Which of 10 crystals of space group Imm2 that contain arsenic has a Young's modulus of 68.6 GPa, within 2.0 GPa? To find out, the Young's modulus is calculated with MACE-MPA-0 in MACE, one candidate at a time. The table shows the volume per atom for every candidate, taken from earlier calculations.

\begin{tabular}{lr}
\hline
candidate & volume per atom (Å³) \\
\hline
AlGa2SbAs2 & 25.54 \\
Ti2AlAs & 16.46 \\
Al4GaAs5 & 23.45 \\
Ga7AsP6 & 21.25 \\
BaSrAs & 36.25 \\
GaIn4AsP4 & 26.05 \\
Al3Ga2As4P & 22.95 \\
Al3AsP2 & 21.50 \\
La2Al2GaAs & 23.51 \\
Al3Ga2Sb4As & 28.52 \\
\hline
\end{tabular}

The search is guided by earlier results for crystals of space group Imm2 that contain arsenic, in which a larger volume per atom usually came with a lower Young's modulus. First up is Ti2AlAs, which gives 131.1 GPa. The value is above the target, so the next choice is Al3Ga2Sb4As, with a larger volume per atom of 28.52 Å³, and it gives 67.7 GPa. This is the crystal the search was looking for, found after two runs.